Setting the lattice parameter c of In4SbAsP2 (P-4m2) by adjusting the pressure

The target is a lattice parameter c of 11.87 Å for In4SbAsP2 (P-4m2), with a tolerance of 0.02 Å, and the setting to be varied is the pressure. The calculations are done with GFN1-xTB in tblite. It should be kept in mind that the runs are restricted to the settings 0, 2, 4, 6 and 8 GPa.

Starting at 0 GPa, the calculation returns 12.23 Å. Pressure usually shortens the lattice parameters, as is known from physics. With the current value too high, this fixes the side on which the next setting lies, and 4 GPa was therefore run. Its result was 11.97 Å. The last two runs define a straight line that crosses the target at about 5.5 GPa. Of the available settings, 6 GPa is closest, and it yields 11.87 Å. With this result the target of 11.87 Å is met within the tolerance, and the search ends.

The table below lists all of the runs described above, in the order in which they were carried out.

| pressure (GPa) | c (Å) |
|---|---|
| 0 | 12.23 |
| 4 | 11.97 |
| 6 | 11.87 |